Matching a wanted minimum optical phonon frequency among crystals of the Cu3Au type

Here the aim is to find, among 10 crystals of the Cu3Au type, one with a minimum optical phonon frequency of 206 cm⁻¹, within 4 cm⁻¹. The calculations use r2SCAN in the unnamed code and cover one candidate at a time.

Below, the volume per atom of each candidate is given. All values stem from earlier calculations.

\begin{tabular}{lr}
\hline
candidate & volume per atom (Å³) \\
\hline
LuPt3 & 16.6 \\
Ni3Si & 10.4 \\
CoNi3 & 10.7 \\
NiMo3 & 14.3 \\
Cu3Pt & 12.5 \\
TiNi3 & 11.4 \\
Al3Rh & 14.2 \\
LiAg3 & 16.5 \\
Nb3Ag & 17.8 \\
NbPt3 & 15.7 \\
\hline
\end{tabular}

Earlier results for crystals of the Cu3Au type show that those with a larger volume per atom mostly have a lower minimum optical phonon frequency. This guides the choice. The search begins with Al3Rh, which gives 147 cm⁻¹. The value is too low. So the search moves to a smaller volume per atom. The next candidate is CoNi3 (10.7 Å³), which gives 215 cm⁻¹. A straight line through the last two results puts the target at a volume per atom of about 11.2 Å³. Of the candidates left, TiNi3 comes nearest, at 11.4 Å³. It gives 205 cm⁻¹. This is the crystal that was looked for. The search ends here.